### Finding a crystal with a chosen Debye temperature among crystals of three elements

Target: Debye temperature of 212 K ± 20 K among 14 crystals of three elements. Candidates are calculated one by one with PBEsol in GPAW.

Earlier calculations give the volume per atom of each candidate:

```
candidate                  volume per atom (Å³)
BaLiH3 (cubic perovskite)                  12.4
Lu3InP (Pm-3m)                             25.5
CdSnAs2 (P-4m2)                            27.8
Hg4Se3S (P3m1)                             28.2
KTlCl2 (P-3m1)                             30.9
Ti2N2O (I4/mmm)                            14.0
LiPbH3 (cubic perovskite)                  10.5
CuPtSb2 (P-3m1)                            19.8
ZnHg2Te3 (I-4m2)                           32.1
Na2CdSe2 (Ibam)                            25.7
ZnCo3C (Pm-3m)                             10.1
CsMg4P3 (P4/mmm)                           24.6
ScTaO4 (Cmmm)                              11.8
TiMoGe2 (P4mm)                             15.2
```

For crystals of three elements, earlier results link volume per atom and Debye temperature: where the volume per atom is larger, the Debye temperature is mostly lower. This sets the order of the search. The first candidate is ZnHg2Te3. Its Debye temperature comes out as 157 K. Too low, so a crystal with a smaller volume per atom is next: Hg4Se3S (volume per atom 28.2 Å³). It gives 147 K. The rule of thumb fails for Hg4Se3S: its result moved away from the target. So volume per atom is not the only factor. The search goes on. To bring the value up, CsMg4P3 is chosen for its smaller volume per atom (24.6 Å³). Result: 317 K. Linear estimate: target near volume per atom 26.8 Å³. CdSnAs2, at 27.8 Å³, is closest among those left and gives 216 K. The result is close enough to 212 K, and the search ends with this crystal.